Screening point defects in crystals that contain silicon for a target maximum gap near the Fermi level

There are 12 point defects in crystals that contain silicon to choose from. The aim is a maximum gap near the Fermi level of 0.895 eV, within 0.100 eV. Candidates are calculated one after the other with PBEsol in VASP 6.6.1.

The table below gives the change in volume per atom for each candidate. These values come from earlier calculations.

```
candidate	crystal structure	defect	change in volume (%)
SiGe	I-4m2	Ga-doped, cell of 30 atoms	0.45
SiGe3	R3m	Ga-doped, cell of 28 atoms	0.11
SiGeSn2O8	C2	Al-doped, cell of 24 atoms	4.11
Al2SiO5	Pnma	F-doped, cell of 32 atoms	2.56
HfTi2SiO8	Pm	6.25% F	1.55
SiGeN2O	Cm	Cl-doped, cell of 30 atoms	4.79
Si2N2O	Cmc2_1	16.7% P	1.99
Si2SnC3	P3m1	N-doped, cell of 24 atoms	-0.98
Si5Ge	C2/m	Sb-doped, cell of 24 atoms	1.49
Mg2SiSnN4	I-4	Ag-doped, cell of 32 atoms	0.93
Si4GeC5	P3m1	Sb-doped, cell of 40 atoms	1.57
SiGeO4	Pmn2_1	12.5% N	1.63
```

Earlier results for point defects in crystals that contain silicon show a pattern. Those with a larger change in volume per atom mostly have a larger maximum gap near the Fermi level. This guides our choice among them. We start with Sb-doped Si4GeC5. The calculation gives 1.527 eV. The result is too high. The search moves to a smaller change in volume per atom. The next candidate is Ag-doped Mg2SiSnN4, at 0.93 %. It yields 1.008 eV. A linear estimate from the last two results points to a change in volume per atom of about 0.79 %. The closest remaining candidate is Ga-doped SiGe, with 0.45 %. Its result is 0.335 eV. This search did not find a suitable crystal. For the target of 0.895 eV, the wanted change in volume per atom should lie between 0.45 % and 0.93 %. This range follows from the results so far and from the rule used in the search. No candidate still to be tried falls in it. The closest result in three runs was 1.008 eV, found for Ag-doped Mg2SiSnN4.